The task is to find the strain along [11-20] under uniaxial stress at which LiTaO3 (R3c) has a uniaxial stress of -1.4 GPa, give or take 0.1 GPa. We use CHGNet 0.3.0 in the chgnet package and try one setting after another. Only -1, -0.5, +0.5 and +1 % are available as settings for the runs, and any answer must be chosen from among them.

Our first calculation, at +0.5 %, yields 0.7 GPa.

With a value that is too high, we can use what physics tells us to pick the next setting. In this case more stretching needs more tensile stress, which points toward -1 %, and that setting gives -1.4 GPa. This is close enough to -1.4 GPa to count as a match, so no further runs are needed. In total we made two runs.